**Ta3VO10 (Pm): setting the volume per atom by pressure**

At which pressure does the volume per atom of Ta3VO10 (Pm) reach 12.86 Å³, within 0.06 Å³? Calculations with MACE-MPA-0 in MACE 0.3.16 answer this. At settings other than 0, 5, 10, 15 and 20 GPa, no runs can be done.

With 0 GPa as the starting point, the value is 13.82 Å³. So far the result is too high. Because pressure lowers the volume per atom, the search turns to 10 GPa. The run there gives 13.13 Å³. Drawing a straight line through the last two points puts the target near 13.9 GPa, so 15 GPa comes next and gives 12.85 Å³. The target of 12.86 Å³ is met within the tolerance, and the search is complete after three runs.